Target density for CdS (zinc blende): search over pressure

We search for the pressure that brings the density of CdS (zinc blende) to 4.972 g/cm³, allowing 0.030 g/cm³, using PBEsol in Quantum ESPRESSO. Runs are possible only at 0, 2, 4 and 8 GPa, so the answer is limited to these settings.

We start at 4 GPa and obtain 5.117 g/cm³.

So far the result is too high. It is known that pressure raises the density. This points to 2 GPa as the next setting, which yields 4.984 g/cm³. With this, the target is met and the search is complete.